Among 9 lead-doped crystals that contain silicon, a substitution energy of 3.5 eV (tolerance 0.3 eV) is sought. Each candidate is calculated in turn with r2SCAN using VASP 6.6.1. From earlier calculations, the change in volume per atom values are as follows.

```
candidate    crystal structure                      defect  change in volume (%)
FeCo2Si                Heusler  Pb-doped, cell of 32 atoms                   3.7
Y5Si3                 P6_3/mcm  Pb-doped, cell of 32 atoms                   1.5
Hf2SiAs3                 P-4m2  Pb-doped, cell of 24 atoms                   2.6
Sc2Si2O7                  C2/m  Pb-doped, cell of 33 atoms                   2.5
SrSi2                   P4_132  Pb-doped, cell of 24 atoms                   3.7
Ti3Co3SiGe2                P-6  Pb-doped, cell of 27 atoms                   3.3
HfTi2TaSi8                  Pm  Pb-doped, cell of 24 atoms                   6.9
Ag2SiTe3                Cmc2_1  Pb-doped, cell of 36 atoms                   1.6
WMoSi3Ge                  P4mm  Pb-doped, cell of 24 atoms                   6.2
```

For lead-doped crystals that contain silicon, previous results link a larger change in volume per atom to a higher substitution energy in most cases, which informs the next choice.

The search starts with Pb-doped HfTi2TaSi8, which gives 6.0 eV. To bring the value down, Pb-doped WMoSi3Ge is taken next, with a smaller change in volume per atom of 6.2 %. It gives 8.0 eV. With Pb-doped WMoSi3Ge, the result went the wrong way, so the change in volume per atom is not all that counts. The search goes on from here. To bring the value down, Pb-doped Ti3Co3SiGe2 is taken next, with a smaller change in volume per atom of 3.3 %. It gives 2.2 eV. To bring the value up, Pb-doped FeCo2Si is taken next, with a larger change in volume per atom of 3.7 %. It gives 3.6 eV. It matches the target of 3.5 eV. Search complete after four runs.